This search looked for the strain along [0001] under uniaxial stress that brought the density of NiCu (R-3m) to 9.01 g/cm³, with a tolerance of 0.01 g/cm³, using PET-OMat-S in UPET 0.3.1. The set of settings at which runs could be made was restricted to -1.5, 0, +1.5 and +3 %.

Starting at 0 %, the calculated value was 9.09 g/cm³. The run left the value too high. As stretching a crystal usually lowers its density, the setting was moved to +1.5 %, and the result was 9.01 g/cm³. The result lay close enough to the target of 9.01 g/cm³, so the search stopped here.